Objective: find the biaxial strain in the (0001) plane at which the volume per atom of Al2GaInO6 (R3) reaches 9.912 Å³ within 0.010 Å³. Each run is a MACE-MPA-0 calculation in MACE. Runs are available only at the following settings: -0.5, 0, +0.5 and +1 %.

First run: setting 0 %, result 9.973 Å³. Because stretching a crystal usually gives it more volume, and the value obtained so far is too high, the search moves to -0.5 %. This run gives 9.908 Å³.

The search is terminated: the tolerance is satisfied after two runs. Interpolation between the runs gives exactly 9.912 Å³ at about -0.469 %.